## Matching a required volume per atom within crystals of space group Cm

The aim is to find which of 8 crystals of space group Cm has a volume per atom of 25.428 Å³, to within 0.600 Å³. The volume per atom is calculated for one candidate at a time with PBE in VASP 6.6.1.

Known values of mean atomic mass for the candidates are as follows.

| candidate | mean atomic mass (u) |
|---|---|
| Lu3Ga10Ni | 91.5 |
| Hf2Ti2CN3 | 63.3 |
| Cd6SnTe6Se | 117.0 |
| Zn3CdTe2SeS | 84.3 |
| VAl18Co4Ni3 | 36.5 |
| Er2Mg9Mn4Pb8 | 105.7 |
| Al2B3P2N3 | 19.0 |
| Ga3InAs4 | 78.0 |

In earlier results for crystals of space group Cm, those with a higher mean atomic mass have mostly had a larger volume per atom. This trend, which holds for crystals of space group Cm, is used to guide the choice. The first candidate is Zn3CdTe2SeS, with a volume per atom of 27.047 Å³. As the result is too high, the search moves to a lower mean atomic mass, choosing Ga3InAs4 (78.0 u). This gives 25.222 Å³. This crystal is therefore the one that was looked for, and no further candidates need checking.